We have 11 chlorine-doped crystals and want one with a change in volume per atom of 1.49 %, give or take 0.10 %. The change in volume per atom is calculated with rev-vdW-DF2, using VASP 6.6.1, for one crystal at a time. From earlier calculations we already know the distance to the site's neighbours of every candidate. These values are collected in the following table.

| candidate | crystal structure | defect | mean distance to neighbours (Å) |
|---|---|---|---|
| WMoTe4 | P-3m1 | Cl-doped, cell of 36 atoms | 2.50 |
| Ga2SeS | R3m | Cl-doped, cell of 32 atoms | 2.63 |
| GeSb2Se4 | R3m | Cl-doped, cell of 28 atoms | 2.88 |
| W3MoSe5S3 | P3m1 | Cl-doped, cell of 36 atoms | 2.51 |
| TiPtS4 | P-3m1 | Cl-doped, cell of 24 atoms | 2.56 |
| InSe | R3m | Cl-doped, cell of 28 atoms | 2.74 |
| W4SeS7 | P3m1 | Cl-doped, cell of 36 atoms | 2.54 |
| WMoSe4 | Pmma | Cl-doped, cell of 24 atoms | 2.52 |
| GeSb2Te3S | R3m | Cl-doped, cell of 28 atoms | 3.01 |
| ZrHf2Se3S3 | P3m1 | Cl-doped, cell of 36 atoms | 2.68 |
| ZrHfS4 | P-3m1 | Cl-doped, cell of 24 atoms | 2.67 |

Among chlorine-doped crystals, a larger distance to the site's neighbours has mostly gone with a larger change in volume per atom in earlier results. This tells us where to look first. For Cl-doped InSe, our first candidate, the calculation gives 1.05 %. We fell short, so next comes Cl-doped GeSb2Se4, whose distance to the site's neighbours of 2.88 Å is larger. Its result is 0.70 %. Here the rule of thumb fails: Cl-doped GeSb2Se4 takes us further from the target. The distance to the site's neighbours alone does not decide the result, but we continue. We fell short, so next comes Cl-doped GeSb2Te3S, whose distance to the site's neighbours of 3.01 Å is larger. Its result is 1.54 %. That is within the tolerance, so this crystal is the one we wanted.